Which of 15 crystals of four elements has a minimum direct gap of 1.88 eV, within 0.10 eV? Candidates were calculated one at a time with PBEsol in Quantum ESPRESSO. Each candidate's volume per atom, known from previous calculations, is shown in the table below.

| candidate | volume per atom (Å³) |
|---|---|
| Na2HfMoO6 (R3) | 11.976 |
| Al3CuP2Se2 (P-4m2) | 20.834 |
| Li2AgPSe4 (I-42m) | 22.580 |
| YAl2Ga3N6 (P-4m2) | 12.003 |
| AlGa4In3P8 (Pm) | 22.008 |
| ZnBe3Se2S2 (R3m) | 16.804 |
| Zr2TiSiO8 (Cmm2) | 10.819 |
| Cs2GePbO4 (C2) | 23.971 |
| Li2NbSbO6 (R3) | 11.247 |
| ScNbSi2O8 (I-4m2) | 10.364 |
| MgBeHgS3 (P3m1) | 20.437 |
| Li2TiMoO6 (R3) | 9.945 |
| SrCa2AsN (P4/mmm) | 22.440 |
| CaH12Br2O6 (P321) | 10.437 |
| Zn2BeSeS2 (P3m1) | 18.496 |

Among crystals of four elements, earlier results had shown that the minimum direct gap was mostly smaller where the volume per atom was larger. The candidates were picked with this in mind.

AlGa4In3P8 came first and gave a minimum direct gap of 0.81 eV.

Too low, so the search moved to a smaller volume per atom, choosing ZnBe3Se2S2 at 16.804 Å³. It gave 2.64 eV.

A straight line through the last two results put the target at a volume per atom of about 18.965 Å³. Of the candidates left, Zn2BeSeS2 came nearest, at 18.496 Å³, and gave 1.94 eV.

That result was within the tolerance, and the search among the crystals ended with this one.